The task: find the pressure at which BeS (zinc blende) has a band gap of 2.72 eV, give or take 0.01 eV. Each trial is a PBEsol calculation run in VASP. Keep in mind that results can be obtained for 0, 3, 6, 9 and 12 GPa only, so those are the settings we can check.

As a starting point we take 0 GPa, which gives 2.92 eV. We began at one end of the range and got a value above the target. The search can only continue in one direction now. Trying 6 GPa gives 2.78 eV.

A linear estimate from the last two runs puts the target at roughly 8.6 GPa. The nearest setting we can use is 9 GPa, which gives 2.72 eV. We are within the tolerance now, and the search stops.